Finding a target band gap among crystals of space group I-42m

Among 11 crystals of space group I-42m, we look for one that reaches a band gap of 0.8 eV, within 0.1 eV, calculating each candidate with WC in Quantum ESPRESSO. Before these calculations, the crystal structures were relaxed with PBEsol.

The table below lists the mean atomic mass of each candidate, which is already known:

\begin{tabular}{lr}
\hline
candidate & mean atomic mass (u) \\
\hline
LiMg2AlSe4 & 50 \\
SrHf2PbO6 & 75 \\
NaMg2AlSe4 & 52 \\
NaHf2BiO6 & 68 \\
Al3GaSb4 & 80 \\
NaLaHf2O6 & 61 \\
GaAl3N4 & 26 \\
La4MnFeCo2Si4 & 75 \\
FeAg2GeTe4 & 107 \\
SrCaTi2O6 & 32 \\
NiAg2GeTe4 & 107 \\
\hline
\end{tabular}

Earlier results for crystals of space group I-42m guide the search. In these crystals, the band gap is mostly smaller when the mean atomic mass is higher. The search starts with SrCaTi2O6, whose band gap comes out as 2.2 eV. This is too high, so the next candidate has a higher mean atomic mass: NaLaHf2O6, with 61 u. It gives 4.1 eV. NaLaHf2O6 does not follow the rule of thumb: its result lies further from the target, so more than the mean atomic mass matters. Since the value is too high, we choose NiAg2GeTe4, with a higher mean atomic mass of 107 u. The calculation gives 0.0 eV. A lower mean atomic mass should raise the value, so we try Al3GaSb4 (80 u) and find 0.8 eV. This crystal is therefore the one the search looks for.